**The band gap of crystals that contain tellurium and the search for a target value**

The question was which of 12 crystals that contain tellurium would reach a band gap of 1.362 eV, to within 0.080 eV. To answer it, the band gap was calculated for one candidate after another with r2SCAN+D3(BJ), using the unnamed plane-wave code. The atomic positions and cell shapes came from an earlier relaxation with r2SCAN. The known mean atomic mass of the candidates is listed in the next table.

| candidate | mean atomic mass (u) |
|---|---|
| CdHg4Te4Se (R-3m) | 150.41 |
| Mg2Cd2TeS3 (Cm) | 62.15 |
| RbTe2Se6 (R-3m) | 90.50 |
| Mg2Cd2Te3S (Cm) | 86.04 |
| GaInTeS2 (Cc) | 75.25 |
| MgCdTe2 (Cm) | 97.98 |
| Zn4CdTe4Se (R-3m) | 96.33 |
| Zn5Te4Se (R3m) | 91.63 |
| MgCdTeS (Cm) | 74.09 |
| Cd2Hg2Te3Se (R3m) | 135.97 |
| Mg4CdTe4Se (R-3m) | 79.90 |
| ZnCdTe2 (P3m1) | 108.25 |

The choice was guided by earlier results for crystals that contain tellurium, in which a higher mean atomic mass was mostly found together with a smaller band gap.

1. For the first candidate, GaInTeS2, the band gap was 2.123 eV.
2. Since the result was above the target, I moved to a higher mean atomic mass and took MgCdTe2 (97.98 u). This gave 2.035 eV.
3. The value was too high. The next candidate therefore had a higher mean atomic mass: ZnCdTe2, with 108.25 u, which gave 1.230 eV.

The search was stopped because no untried candidate had a mean atomic mass between 97.98 u and 108.25 u, which was the range where the results and the search rule placed the wanted crystal. The nearest value found was 1.230 eV, for ZnCdTe2.